We want to find the biaxial strain in the (0001) plane at which Cu7Mo6 (R-3m) has a density of 9.89 g/cm³, give or take 0.02 g/cm³. The runs use PBEsol in VASP. The set of settings that can be run is fixed to 0, +1, +2 and +3 %.

We start at 0 % and get 10.01 g/cm³.

We know that stretching a crystal usually lowers its density. With the current value too high, the workflow steps to +1 % and obtains 9.89 g/cm³.

This meets the target within the tolerance. The search took two runs in total.